Aim: find the biaxial strain in the (100) plane at which Ta2NbWMo2 (Cmm2) has a density of 14.195 g/cm³, within 0.020 g/cm³, using PBEsol in the unnamed code. Settings are limited to -1, -0.5, 0, +0.5 and +1 %.

The first run, at 0 %, gives 14.028 g/cm³. The value so far is too low. Since stretching a crystal usually lowers its density, the next run uses -0.5 %, which gives 14.107 g/cm³. A straight line through the last two runs reaches the target at about -1.06 %. The nearest available setting, -1 %, gives 14.184 g/cm³. This is within tolerance of the target, so the search ends.